# Worked example: choosing from crystals that contain scandium by volume per atom

Worked exercise: from a list of 17 crystals that contain scandium, identify one with a volume per atom of 25.61 Å³, give or take 0.50 Å³. The calculations use SevenNet-0 in SevenNet 0.13.0 and are done one by one.

For every candidate the mean atomic mass is known beforehand, as listed here.

| candidate | mean atomic mass (u) |
|---|---|
| ScInO3 (P3m1) | 42 |
| La2Sc4GaInN8 (Cmmm) | 47 |
| Sc2TaNbSe6 (R3) | 84 |
| ScRuGe (P-62m) | 73 |
| ScIn3 (Cu3Au type) | 97 |
| Sc6InN7 (C2/m) | 34 |
| Sc2AlGaInN5 (Cm) | 37 |
| ScFeAu2O4 (C2/m) | 70 |
| ScB2N3 (C2/m) | 18 |
| ScTe (NiAs type) | 86 |
| Sc3GaO6 (R3) | 30 |
| Sc2Ni2Sn (P4/mbm) | 65 |
| La2ScGaO6 (P-6m2) | 49 |
| YScO3 (cubic perovskite) | 36 |
| Sc2Cd3SnO8 (Cm) | 48 |
| Sc3AlN4 (Pm-3m) | 27 |
| ScSn2BiO6 (Amm2) | 59 |

In earlier results for crystals that contain scandium, those with a higher mean atomic mass have mostly had a larger volume per atom, so we choose candidates with this in mind. Starting with ScFeAu2O4, the calculation gives 13.61 Å³. The result is below the target. The next candidate should have a higher mean atomic mass, and ScTe, at 86 u, gives 25.60 Å³. This is the crystal that meets the target of 25.61 Å³, and we stop after two runs.